This search looks for the strain along [1-100] under uniaxial stress at which the transverse strain of Li13Sn5 (P-3m1) comes to -0.108 %, within 0.020 %. Each run uses r2SCAN in the unnamed code. Only the values -1.6, -0.8, +0.8 and +1.6 % can be sampled in the calculations.

The first run, at -0.8 %, gives 0.110 %. The value so far is too high. We know that a crystal that is stretched in one direction usually shrinks across it. The next run therefore used +0.8 %. It gave -0.109 %. The value is within the tolerance. No further runs are needed. The search took two runs. Interpolation between the runs gives about +0.793 % for a value of exactly -0.108 %.